The task is to find the pressure at which KScSn2O6 (Amm2) has a band gap of 2.15 eV, within 0.06 eV. The runs use LDA in VASP 6.6.1. Only the following settings are available: 0, 4, 8 and 16 GPa.

At 0 GPa, the first run gives 1.54 eV. The first run used a setting at one end of the range. Its result was too low. Only settings on one side remain. The next run uses 8 GPa and gives 2.14 eV. The value 2.14 eV at 8 GPa is within tolerance. The search ends after two runs.